To find which of 14 aluminium vacancies reaches a defect formation energy of 5.0 eV (within 0.5 eV), I ran r2SCAN in VASP 6.6.1 on one candidate after another.

I collected the outward shift of the neighbours of the candidates from earlier calculations in this table:

<table>
<tr><th>candidate</th><th>crystal structure</th><th>defect</th><th>mean outward shift of neighbours (Å)</th></tr>
<tr><td>La3Al11</td><td>Immm</td><td>Al vacancy (12-fold site), cell of 27 atoms</td><td>0.0</td></tr>
<tr><td>Al8Te4SeS3</td><td>–</td><td>Al vacancy (site 3 of 4), sheet, cell of 31 atoms</td><td>-0.2</td></tr>
<tr><td>Al4W</td><td>Cm</td><td>Al vacancy (site 1 of 7), cell of 29 atoms</td><td>0.0</td></tr>
<tr><td>TiTaAl4</td><td>Amm2</td><td>Al vacancy (site 1 of 4), cell of 35 atoms</td><td>0.0</td></tr>
<tr><td>ScAlO3</td><td>R32</td><td>Al vacancy, cell of 39 atoms</td><td>0.2</td></tr>
<tr><td>Al2Ni</td><td>CdI2 type</td><td>Al vacancy, cell of 26 atoms</td><td>0.0</td></tr>
<tr><td>Al3InO6</td><td>R3</td><td>Al vacancy (site 2 of 3), cell of 39 atoms</td><td>0.2</td></tr>
<tr><td>Al7Cu</td><td>C2/m</td><td>Al vacancy (site 4 of 4), cell of 31 atoms</td><td>0.0</td></tr>
<tr><td>Al3As2P</td><td>Imm2</td><td>Al vacancy (next to 3 As and 1 P), cell of 29 atoms</td><td>-0.1</td></tr>
<tr><td>Sc3Al4GaN8</td><td>Cm</td><td>Al vacancy (site 1 of 4), cell of 31 atoms</td><td>0.5</td></tr>
<tr><td>Ti4AlGeC2</td><td>P-6m2</td><td>Al vacancy, cell of 31 atoms</td><td>0.0</td></tr>
<tr><td>ZnAl2S4</td><td>spinel</td><td>Al vacancy, cell of 27 atoms</td><td>0.1</td></tr>
<tr><td>Al4As3P</td><td>R3m</td><td>Al vacancy (site 1 of 4), cell of 31 atoms</td><td>0.1</td></tr>
<tr><td>Y2ScAlN4</td><td>R3m</td><td>Al vacancy, cell of 31 atoms</td><td>0.1</td></tr>
</table>

Earlier results for aluminium vacancies suggest that the defect formation energy is mostly higher when the outward shift of the neighbours is larger. That guided my choice. For the Al vacancy in Ti4AlGeC2, my first candidate, the defect formation energy is 3.1 eV. The value is too low, so the Al vacancy in Al4As3P is tried next for its larger outward shift of the neighbours of 0.1 Å. It gives 5.1 eV. So this crystal is the answer, after two runs.